This search concerns Na2S (antifluorite): which biaxial strain in the plane normal to [111] gives a pressure of -0.46 GPa, within 0.06 GPa? Each run is a PBEsol calculation in the unnamed plane-wave code. Only the settings -2.5, -2.08, -1.67, -1.25, -0.83, -0.42, +0.42, +0.83, +1.25, +1.67, +2.08 and +2.5 % are available, so the search is limited to these values.

First setting: +1.67 %. Result: -0.61 GPa. So far the result is too low. We know that stretching a crystal lowers the pressure in it, so the next run uses -0.42 %. It gives 0.17 GPa. Following a straight line through the two latest results, the target should lie near +1.27 %. The run at +1.25 %, the nearest setting, gives -0.47 GPa. That result is close enough to the target of -0.46 GPa, and we stop after three runs.